# Finding a crystal with a given transverse speed of sound among crystals that contain cadmium

Which of 11 crystals that contain cadmium has a transverse speed of sound of 1.85 km/s, within 0.03 km/s? We calculate the transverse speed of sound for one candidate at a time, with PBEsol in VASP 6.6.1. The table gives the known mean atomic mass of each candidate.

```
candidate          mean atomic mass (u)
Zn3CdSe3S (R3m)                   72.19
Cd2GeSnAsP3 (P1)                  73.00
Cd2SeS (R-3m)                     83.96
HfCd (P4/nmm)                    145.45
ZnCd2HgSe3S (Pm)                  94.97
MgZn2CdS4 (I-42m)                 49.46
ZrCdO3 (R3c)                      50.33
CdPdF6 (R-3)                      41.60
CdCuO2 (P4/mmm)                   51.99
MgZnCd2S4 (P3m1)                  55.34
CdTe (P6_422)                    120.00
```

For crystals that contain cadmium, earlier results link the two properties: when the mean atomic mass is higher, the transverse speed of sound is mostly lower. We choose candidates with this in mind.

We start with ZrCdO3. The result is 3.21 km/s.

Too high. CdTe has a higher mean atomic mass, 120.00 u. Its result is 1.62 km/s.

We need a higher value, so we move to a lower mean atomic mass. ZnCd2HgSe3S has 94.97 u and gives 1.69 km/s.

Too low. Cd2SeS has a lower mean atomic mass, 83.96 u. Its result is 2.25 km/s.

We stop the search after four runs. The results and the rule behind the search say that the wanted crystal should have a mean atomic mass between 83.96 u and 94.97 u. None of the untried candidates lies there. Among the crystals tried, ZnCd2HgSe3S comes closest, at 1.69 km/s.